The question addressed was at which pressure the volume per atom of Nb3P (I-42m) attains 16.1 Å³, within 0.1 Å³. It was answered by r2SCAN calculations performed with the unnamed plane-wave code. Runs are available at 0, 5, 10 and 20 GPa only.

A first calculation was made at 0 GPa, yielding 16.5 Å³.
A value that is too high has been obtained up to this point. Since pressure lowers the volume per atom, the setting 10 GPa is selected next, and the result is 15.8 Å³.
Drawing a straight line through the last two points yields about 5.7 GPa for the target. The next run was therefore performed at 5 GPa, giving 16.1 Å³.
The tolerance is met, and the search is concluded with three runs in total.